You want to know what biaxial strain in the (001) plane brings the volume per atom of Sr2FeO3F (P4/nmm) to 14.591 Å³, give or take 0.010 Å³. I find out with PBE in SIESTA. The available runs cover -0.5, 0, +0.5 and +1 %, with nothing in between.

The first result, at -0.5 %, is 14.309 Å³. So far the value comes out too low. I choose +0.5 % next because stretching a crystal usually gives it more volume, and it gives 14.502 Å³. Drawing a straight line through the last two results, I expect the target near +0.96 %. I run the nearest available setting, +1 %, and get 14.597 Å³. This lies within the tolerance, so I stop the search.